## Finding the pressure at which Li2CuCl3 (P-3m1) reaches a target mean nearest-neighbour distance

The task is to bring the mean nearest-neighbour distance of Li2CuCl3 (P-3m1) to 2.40 Å, within 0.01 Å, by changing the pressure. Each run is a PBEsol calculation in Quantum ESPRESSO 7.5. We can only run the calculation at 0, 3, 6 and 9 GPa. No other settings are available.

We start at 0 GPa. The result is 2.51 Å.

With the value too high, and knowing that pressure usually brings the atoms closer together, we choose 6 GPa. This run gives 2.44 Å.

A linear estimate puts the target at about 9.4 GPa. We choose the nearest setting, 9 GPa. The run gives 2.40 Å.

This meets the target. The search is over after three runs.

Each run is shown below, in the order in which it was made.

```
pressure (GPa)  mean nearest-neighbour distance (Å)
0                                              2.51
6                                              2.44
9                                              2.40
```